The question is at which share of Ga replaced by In the volume per atom of GaSb (zinc blende) reaches 32.877 Å³, within 0.300 Å³. I answered it with calculations using PBEsol in GPAW 26.7.0. Keep in mind that calculations could only be done for 0, 25, 50, 75 and 100 %.

The first run, at 50 %, gives 31.344 Å³. The result falls short, but one point can't tell which way to move. At 100 %, the second run gives 34.270 Å³. The last two results, joined by a straight line, hit the target at roughly 76 %. So next is 75 %, giving 32.781 Å³. Done: 75 % gives 32.781 Å³, close enough to 32.877 Å³, after three runs.

All runs in one place, in the order they were done:

```
share replaced (%)  volume per atom (Å³)
50                                31.344
100                               34.270
75                                32.781
```